To see where the in-plane stress of WMoN2 (Pmm2) comes to 2.8 GPa within 0.5 GPa, I varied the biaxial strain in the (010) plane and calculated each case with PET-OMAD-S in UPET 0.3.1. Any run I do has to be at one of -1, -0.5, +0.5 and +1 %, as no other settings are possible.

At -0.5 %, the first result was -1.9 GPa.

The value so far was too low. Since more stretching needs more tensile stress, I knew which side to go to, and the next run at +0.5 % gave 2.6 GPa.

That falls within the tolerance, so I did not need further runs. It took two runs in all.